### Selecting from crystals of space group P4/mmm that contain oxygen by their densities

Which of 11 crystals of space group P4/mmm that contain oxygen has a density of 5.944 g/cm³, within 0.200 g/cm³? To answer this, CHGNet 0.3.0 calculations are run in the chgnet package on one candidate after another.

The mean atomic mass of every candidate is already known and is listed in the following table.

```
candidate      mean atomic mass (u)
CaTi2PbO6                        44
Na5NiSO2                         26
Ba2Ca2Cu3HgO8                    55
ZrHfO4                           56
Ca2TiSnO6                        34
VRuBi2O6                         67
Li2TiMoO6                        25
Ba2NbBiO6                        67
Sr2TiCoO6                        38
Sr2TiSnO6                        44
La2AlCoO6                        46
```

Earlier results for crystals of space group P4/mmm that contain oxygen indicate that a higher mean atomic mass mostly goes together with a higher density. The choice of candidates was based on this.

For ZrHfO4, the first candidate, the density is 8.302 g/cm³. The value exceeds the target, and the search therefore moves to a lower mean atomic mass. For Sr2TiCoO6, with a mean atomic mass of 38 u, the result is 5.298 g/cm³. As this is below the target, the next candidate is CaTi2PbO6, whose mean atomic mass of 44 u is higher. Its calculation yields 6.002 g/cm³. Since this lies within the tolerance, the crystal in question is the one sought, and the search stops after three runs.